Using LDA in Quantum ESPRESSO, we calculate the band gap of 8 crystals that contain selenium one by one until a value of 0.472 eV, within 0.080 eV, is found. Prior to these calculations, the structures were relaxed with HSE06+D3.

The following table gives the mean atomic mass, which is known for all candidates.

| candidate | structure | mean atomic mass (u) |
|---|---|---|
| Zr2Se3S | P-3m1 | 75 |
| Sb2TeSe2 | R3m | 106 |
| Ga2SeS | Cm | 63 |
| AlIn2Se3 | P1 | 82 |
| InSe | R3m | 97 |
| ZrSeS | P2/m | 67 |
| Se2C | Pnma | 57 |
| H4SeCN2 | P2_12_12 | 15 |

In crystals that contain selenium, as earlier results show, those with a higher mean atomic mass mostly have a smaller band gap. The search is directed accordingly. The first candidate is Ga2SeS, with a band gap of 1.060 eV. With the result above the target, we continue with AlIn2Se3, whose mean atomic mass is higher at 82 u. It gives 0.780 eV. A straight line through the last two results puts the target at a mean atomic mass of about 103 u. Of the crystals left, Sb2TeSe2 comes nearest, with 106 u, and gives 0.441 eV. This crystal matches the target of 0.472 eV within the tolerance and is the one that was looked for.